The goal is a density of 6.48 g/cm³ for ZrTiN2 (R-3m), within 0.01 g/cm³. We change the biaxial strain in the (0001) plane and calculate the density with PBEsol, using VASP. Pick the setting from this list: -1, 0, +1 and +2 %. Other values cannot be run.

First we calculate at 0 %. This gives 6.56 g/cm³. So far the result is too high. We use a known fact here: stretching a crystal usually lowers its density. This points to +2 %, which gives 6.41 g/cm³. A linear estimate from the last two runs gives about +1.1 %. The nearest setting available is +1 %. There we get 6.49 g/cm³. The result is within the tolerance. The search is done.